For Si3GeSn4 (R3m), the biaxial strain in the (0001) plane is varied until the calculated volume per atom equals 28.00 Å³ within 0.04 Å³. All runs use GFN1-xTB in tblite. Only the following settings can be evaluated: -1, -0.5, 0, +0.5 and +1 %.

The starting point is +1 %. The result there is 28.20 Å³. At this stage the result is too high. It is known that stretching a crystal usually gives it more volume. The search therefore moves to +0.5 %, where the value is 28.01 Å³. This meets the target: at +0.5 %, the value is 28.01 Å³. In total, two runs were required.